The question is which of 11 crystals that contain zirconium has a formation energy of −0.6591 eV/atom, within 0.1000 eV/atom. We calculate the formation energy for one candidate at a time, with PBE in CP2K. Previous calculations provide the mean nearest-neighbour distance of all candidates, and we summarise them in the table that follows.

```
candidate	mean nearest-neighbour distance (Å)
NaLaZrHfO6 (I-4)	2.171
ZrHfNO (R3m)	2.222
ZrNiSi2Ge2 (C2)	2.605
SrZrSnPbO6 (I-4)	2.215
Mg4ZrSiO8 (C2/m)	1.922
ZrCo3B2 (P6/mmm)	2.182
ZrTiGe2 (R-3m)	2.645
ZrTaCu2 (Pmma)	2.599
ZrHfSO3 (Amm2)	2.174
ZrTiPdSi3 (Amm2)	2.628
ZrRuSi2 (Pmc2_1)	2.513
```

For crystals that contain zirconium, earlier results indicate that the formation energy is mostly higher when the mean nearest-neighbour distance is larger. The next candidate is chosen with this in mind.

We begin with NaLaZrHfO6. Result: −3.2262 eV/atom.

The value falls short of the target. A candidate with a larger mean nearest-neighbour distance is ZrTiGe2 (2.645 Å), and its result is −0.6199 eV/atom.

This crystal is therefore the one we were looking for, and the search ends after two runs.